## Finding a target ionisation energy among films with (100) faces

Calculations with PW91 in VASP are used to identify which of 11 films with (100) faces reaches an ionisation energy of 8.0 eV, within 0.2 eV, by taking the candidates one at a time. The structures used here were not relaxed with the same method but had been relaxed beforehand with PBEsol. From earlier calculations, we know the band gap of each candidate. The values are collected in the table below.

```
candidate       crystal structure    film  band gap (eV)
In3SbP2(100)                I-4m2   4.3 Å            1.1
SiO2(100)                P4_12_12   7.6 Å            5.5
LiAlBr4(100)                 Cmmm  16.8 Å            0.8
GaIn2As3(100)               I-4m2   4.2 Å            1.1
Si3C(100)                  Pmn2_1  10.0 Å            0.5
TiO2(100)                  rutile   4.6 Å            3.3
ZrHfO4(100)                  P2_1  10.1 Å            3.4
Sc2AlN3(100)               Cmc2_1   5.3 Å            0.8
MgHg2SeS2(100)              I-4m2   8.4 Å            1.1
Ba2CaB2O6(100)               C2/m  12.6 Å            3.0
ZrO2(100)                  Pca2_1   7.9 Å            3.7
```

For films with (100) faces, earlier results suggest that the band gap and the ionisation energy tend to rise together: a larger band gap mostly comes with a higher ionisation energy. This guides the choice of candidates.

Our first calculation is for Ba2CaB2O6(100), and it returns an ionisation energy of 4.1 eV. Because the last value is too low, the next candidate should have a larger band gap. SiO2(100), at 5.5 eV, is chosen and yields 8.1 eV. For SiO2(100) we obtain 8.1 eV, close enough to 8.0 eV, so the search is complete after two runs.